Finding the biaxial strain in the (001) plane that gives NiAs2 (Pnnm) a chosen in-plane stress

What biaxial strain in the (001) plane gives NiAs2 (Pnnm) an in-plane stress of −3.2 GPa, within 0.3 GPa? WC calculations in SIESTA provide the answer. The choice is limited to -1.6, -0.8, +0.8 and +1.6 %, since runs are possible only there.

The first run, at +0.8 %, gives 1.3 GPa.

−1.6 % comes next and gives −3.3 GPa. It was chosen because the value so far is too high and more stretching needs more tensile stress.

That lies close enough to the target of −3.2 GPa, and the search stops here.